This section searches 13 gallium-doped crystals for a crystal with a substitution energy of 2.168 eV, to within 0.100 eV. Each candidate in turn is calculated in the unnamed code with HSE06.

Each candidate has a distance to the site's neighbours known from earlier calculations. These values appear in the following table.

| candidate | crystal structure | defect | mean distance to neighbours (Å) |
|---|---|---|---|
| Pt2Si3 | P6_3/mmc | Ga-doped, cell of 40 atoms | 2.67 |
| Ti2InN | P6_3/mmc | Ga-doped, cell of 32 atoms | 2.97 |
| Sr4SnO6 | R-3c | Ga-doped, cell of 44 atoms | 2.03 |
| MgSe | wurtzite | Ga-doped, cell of 48 atoms | 2.63 |
| CaRu4Sn6 | I-42m | Ga-doped, cell of 33 atoms | 2.65 |
| Al2Ru | Fddd | Ga-doped, cell of 48 atoms | 2.64 |
| AlPt | P2_13 | Ga-doped, cell of 32 atoms | 2.74 |
| Ti3AlC | Pm-3m | Ga-doped, cell of 40 atoms | 2.92 |
| CdAg2SiS4 | Pmn2_1 | Ga-doped, cell of 32 atoms | 2.28 |
| Ti | hcp | Ga-doped, cell of 36 atoms | 2.86 |
| La2MgZn3Al4 | P-4m2 | Ga-doped, cell of 30 atoms | 2.61 |
| CaNiGe | P4/nmm | Ga-doped, cell of 24 atoms | 2.43 |
| YB4 | P4/mbm | Ga-doped, cell of 40 atoms | 1.97 |

Among gallium-doped crystals, a larger distance to the site's neighbours has mostly gone together with a lower substitution energy in earlier results, and the search makes use of this.

For Ga-doped CaRu4Sn6, the first candidate, the calculation gives 0.588 eV. Since the value falls short of the target, the search moves to Ga-doped CaNiGe, whose distance to the site's neighbours of 2.43 Å is smaller. Its result is 0.293 eV. Here the rule of thumb fails, as the value for Ga-doped CaNiGe has moved away from the target. Other factors besides the distance to the site's neighbours must play a part, and further candidates are needed. Being too low, the value points to a smaller distance to the site's neighbours. Accordingly, Ga-doped YB4 (1.97 Å) is calculated next, giving 5.078 eV. Drawing a straight line through the last two points, one expects the target at a distance to the site's neighbours of roughly 2.25 Å. The nearest remaining crystal is Ga-doped CdAg2SiS4, with 2.28 Å, which yields 1.301 eV. The result lies below the target. The next candidate therefore has a smaller distance to the site's neighbours, namely Ga-doped Sr4SnO6 at 2.03 Å, and gives 2.134 eV. That matches the target of 2.168 eV within the tolerance, so this is the crystal that was looked for.